The question here is at which share of La replaced by Y the lattice parameter a of La2O3 (P-3m1) reaches 3.9161 Å, within 0.0100 Å. We answer it with HISS calculations in the unnamed plane-wave code. The available settings are limited to 0, 25, 50, 75 and 100 %.

The first calculation is done at 50 %. It comes out at 3.7981 Å. Too low so far. To see which way the value moves, we make a second run at 75 %, which gives 3.7027 Å. From a straight line through the previous two runs, the estimate is about 19 %. The next run is at 25 %, as near to it as we can get, giving 3.8615 Å. A straight line through the last two runs reaches the target at about 8 %. The nearest setting available is 0 %, which gives 3.9179 Å. The result is close enough to the target, so we are done after four runs.